Here we have 12 crystals that contain scandium, and we want the one whose electronic permittivity is 4.54, within 0.20. We'll compute electronic permittivity candidate by candidate with r2SCAN+D3(BJ)-ATM in the unnamed code. For each candidate, the minimum direct gap is already known from earlier calculations, as shown in the table.

| candidate | structure | minimum direct gap (eV) |
|---|---|---|
| RbScO2 | P6_3/mmc | 1.8 |
| ScAuO2 | P6_3/mmc | 2.3 |
| Sc4InN5 | I4/m | 1.8 |
| Sr2ScNbO6 | Fm-3m | 3.3 |
| Sc4InN5 | C2/m | 1.7 |
| Sc4AlN5 | C2/m | 1.7 |
| ScBN2 | R-3m | 2.5 |
| ScAlN2 | R-3m | 3.0 |
| CuScO2 | P6_3/mmc | 2.6 |
| LiScO2 | P6_3/mmc | 4.4 |
| YScV2O8 | I-4 | 2.9 |
| Sc3InN4 | Pmm2 | 1.9 |

Earlier results for crystals that contain scandium show that those with a larger minimum direct gap mostly have a lower electronic permittivity. We can use that to guide the choice.

Our first calculation is for YScV2O8, and it gives 5.07.

Too high. Next is ScAlN2, whose minimum direct gap is larger at 3.0 eV, and it gives 7.13.

So ScAlN2 took us further from the target, even though minimum direct gap said otherwise. Minimum direct gap is only a rough guide, and the search continues. Since the result is above the target, we pick LiScO2 with its larger minimum direct gap of 4.4 eV. That gives 3.46.

Too low. Next is Sr2ScNbO6, whose minimum direct gap is smaller at 3.3 eV, and it gives 4.49.

This crystal fits, and the search ends after four runs.